### Screening crystals that contain carbon for effective hole mass

Among 12 crystals that contain carbon, the one sought has an effective hole mass of 0.752 mₑ, allowing 0.050 mₑ. Its effective hole mass is obtained candidate by candidate with r2SCAN in GPAW. Known values of the band gap from earlier calculations are collected for all candidates here.

| candidate | structure | band gap (eV) |
|---|---|---|
| Ti3SiC4 | P-43m | 1.022 |
| Si7SnC8 | Pm | 1.918 |
| SrP2C | R-3m | 1.191 |
| Si3CO8 | C2/m | 3.567 |
| Ti2Si3C5 | P3m1 | 1.456 |
| Si9C | I-4 | 0.970 |
| NaAsCO | R3m | 3.216 |
| Na2PdC2 | P-3m1 | 1.001 |
| Al2TeC | R3m | 0.442 |
| TiSiC2 | P-4m2 | 0.827 |
| Na2CO3 | C2/m | 4.842 |
| Tl2CO3 | P6_3/mcm | 0.839 |

In earlier results for crystals that contain carbon, crystals whose band gap is larger mostly had a larger effective hole mass. The search follows this rule within the family. Starting with Tl2CO3 gives 0.395 mₑ. The value is below the target. A candidate with a larger band gap, Ti2Si3C5 at 1.456 eV, gives 1.550 mₑ. Joining the two latest results by a straight line points to a band gap of roughly 1.030 eV. Ti3SiC4, with 1.022 eV, is nearest among those left and yields 1.325 mₑ. Since the result exceeds the target, Si9C follows, its band gap being smaller at 0.970 eV. The result is 0.338 mₑ. Since the result falls short of the target, Na2PdC2 follows, its band gap being larger at 1.001 eV. The result is 0.766 mₑ. Here the crystal that was looked for is found, and no further candidates are needed.